To find out which share of Zn replaced by Mg gives Zn5CdO6 (Cm) an effective electron mass of 0.15 mₑ, within 0.01 mₑ, we carry out a series of LDA calculations in CP2K. All structures were first relaxed with r2SCAN and then used as they were. Calculations are available only at the following settings: 0, 20, 60, 80 and 100 %.

At 80 %, the first run gives 0.28 mₑ.

Being above the target, this result calls for a second run to find the trend. At 100 % we obtain 0.30 mₑ.

Since that step took us further from the target, we turn round and try 60 %. It yields 0.24 mₑ.

Following a straight line through the previous two results leads to about 0 %, so the next run is at 0 %. It gives 0.08 mₑ.

A linear estimate from the last two points puts the target near 26 %, so we run at 20 %, the closest setting, and obtain 0.14 mₑ.

The result lies within the tolerance of the target value, so no further runs are needed.

Each run mentioned above appears in the table that follows, listed in the sequence in which it was made.

\begin{tabular}{lr}
\hline
share replaced (\%) & electron mass (mₑ) \\
\hline
80 & 0.28 \\
100 & 0.30 \\
60 & 0.24 \\
0 & 0.08 \\
20 & 0.14 \\
\hline
\end{tabular}